### Identifying a crystal with a specified minimum direct gap among crystals of four elements

Which of 10 crystals of four elements has a minimum direct gap of 1.611 eV, within 0.100 eV? Candidates are calculated one at a time with r2SCAN+rVV10 in VASP 6.6.1. The crystal structures had been relaxed with PBE+D3(BJ) before these calculations. The mean atomic mass of each candidate is already known and is listed below.

```
candidate,structure,mean atomic mass (u)
BiSbSe2I2,Pmc2_1,123.7
NaBH4O4,P2_1/c,10.2
ZrSnSe2S2,P3m1,72.0
AlB3P2N2,Imm2,18.7
ZnCdSn2O4,I4mm,59.9
CdMoTeO6,P-42_1m,48.0
Bi2Sb2Te3S3,C2/m,114.0
ScGaTeSe2,R3m,80.0
AlAuSeS,Pmm2,83.7
Al2SbPO8,P222,27.9
```

The choice was guided by earlier results for crystals of four elements, in which a higher mean atomic mass mostly comes with a smaller minimum direct gap.

ScGaTeSe2 is calculated first. Its minimum direct gap is 1.491 eV.

Because the result is too low, ZrSnSe2S2 is calculated next, as its mean atomic mass of 72.0 u is lower. It gives 1.565 eV.

With this result the search is complete: this crystal is the one required.